## Selection of a crystal from crystals that contain magnesium for a set maximum zone-centre phonon frequency without LO shift

A search was made among 10 crystals that contain magnesium for a maximum zone-centre phonon frequency without LO shift of 244 cm⁻¹, within 20 cm⁻¹, with each candidate calculated in turn using r2SCAN in the unnamed plane-wave code. Previously calculated values of the bulk modulus for the candidates were as follows.

```json
[
  {"candidate": "Mg2SnS3", "structure": "Immm", "bulk modulus (GPa)": 69.2},
  {"candidate": "MgZn3O4", "structure": "P3m1", "bulk modulus (GPa)": 143.2},
  {"candidate": "LiMgSb", "structure": "P4/nmm", "bulk modulus (GPa)": 42.7},
  {"candidate": "LaMg", "structure": "CsCl type", "bulk modulus (GPa)": 34.2},
  {"candidate": "MgTe", "structure": "zinc blende", "bulk modulus (GPa)": 37.5},
  {"candidate": "Mg3ZnO4", "structure": "Pm-3m", "bulk modulus (GPa)": 173.0},
  {"candidate": "Mg2SnO4", "structure": "spinel", "bulk modulus (GPa)": 158.0},
  {"candidate": "Mg2ZnHg3O6", "structure": "C2/m", "bulk modulus (GPa)": 110.8},
  {"candidate": "MgAg", "structure": "CsCl type", "bulk modulus (GPa)": 70.3},
  {"candidate": "MgAuSn", "structure": "P6_3mc", "bulk modulus (GPa)": 65.1}
]
```

Among crystals that contain magnesium, a higher bulk modulus had been found mostly to go with a higher maximum zone-centre phonon frequency without LO shift in earlier results. The search made use of this trend.

The search began with Mg3ZnO4, which gave a maximum zone-centre phonon frequency without LO shift of 532 cm⁻¹. As the value exceeded the target, the next candidate was Mg2ZnHg3O6, whose bulk modulus was lower at 110.8 GPa. The result was 674 cm⁻¹. The outcome for Mg2ZnHg3O6 did not follow the rule of thumb, showing that the bulk modulus was only a partial guide, and the search continued. To lower the result, a candidate with a lower bulk modulus was selected, namely LaMg (34.2 GPa). It gave 201 cm⁻¹. A straight line through the last two results put the target at a bulk modulus of about 41.2 GPa. Of the candidates left, LiMgSb came nearest, at 42.7 GPa, and it gave 360 cm⁻¹. By a linear estimate from the two latest results, the target corresponds to a bulk modulus of about 36.5 GPa. The closest remaining candidate, MgTe at 37.5 GPa, yielded 238 cm⁻¹. With this result the search was complete, as the crystal met the target.